For ZrHfCN (P4/mmm), the task is to find the pressure at which the lattice parameter c equals 4.604 Å to within 0.001 Å. The runs below are PBE calculations done in CP2K. You may choose only among 0, 1.5, 3 and 4.5 GPa, since no other settings can be run.

At 1.5 GPa, the first run gives a value of 4.613 Å.

We know that pressure usually shortens the lattice parameters. With the current value too high, this points to 3 GPa as the next setting, which gives 4.604 Å. With this result close enough to 4.604 Å, the search ends after two runs.